**Finding the biaxial strain in the (0001) plane that gives GeBiSb3Te7 (P3m1) a set mean nearest-neighbour distance**

Task: find the biaxial strain in the (0001) plane at which the mean nearest-neighbour distance of GeBiSb3Te7 (P3m1) reaches 3.0445 Å within 0.0020 Å, using rev-vdW-DF2 calculations in VASP 6.6.1. The available settings are 0, +1, +2 and +3 %, and no others.

The first run, at +3 %, gives 3.0761 Å. So far the value is too high, and stretching a crystal usually moves its atoms apart. This points to +1 %, giving 3.0548 Å. Drawing a straight line through the last two results gives roughly 0.0 %. The closest setting, 0 %, yields 3.0437 Å. This lies within the tolerance. Done after three runs.